Which pressure gives Sc (hcp) a Drude plasma energy of 4.14 eV, within 0.02 eV? We find out by calculation with PBEsol in the unnamed plane-wave code. Only the settings 0, 1.5, 3 and 4.5 GPa are open to us.

The first run, at 1.5 GPa, gives 4.04 eV. The value lies below the target. One point does not fix the direction. So we try 3 GPa next, which gives 4.14 eV. The target was 4.14 eV. This result lies within the tolerance, so we stop after two runs.